# Choosing the biaxial strain in the (001) plane that gives CdHgS2 (P-4m2) a target density

Here is a search problem. For CdHgS2 (P-4m2), at which biaxial strain in the (001) plane does the density come to 5.884 g/cm³ within 0.004 g/cm³? The runs use PBE in CP2K 2026.2. Only the settings -2.25, -1.5, -0.75 and 0 % are open to us, so we work with these.

As a starting point we take 0 %, which gives 5.860 g/cm³.

With the result too low, we use a piece of physics: stretching a crystal usually lowers its density. That puts the next setting at −1.5 %, and the calculation gives 5.912 g/cm³.

Using a linear estimate through the last two points gives about −0.69 %. The nearest setting is −0.75 %, and there the value is 5.885 g/cm³.

The result falls within the tolerance, so the search is finished after three runs.